I want the density of ZrMo2 (cubic Laves) to come to 8.97 g/cm³, within 0.02 g/cm³, and I search for the biaxial strain in the (001) plane that achieves this with PBEsol calculations in the unnamed plane-wave code. You can choose among -2.4, -1.2, 0, +1.2 and +2.4 %, since these are the settings at which runs can be done.

Starting at +1.2 %, I obtain 8.72 g/cm³.

The current result is too low. I use the fact that stretching a crystal usually lowers its density to choose the side, and run 0 %. The result is 8.81 g/cm³.

According to a linear estimate from the last two runs, about −2.1 % should hit the target. The nearest available choice is −2.4 %. It yields 8.97 g/cm³.

This meets the target of 8.97 g/cm³ within the tolerance, and the search stops.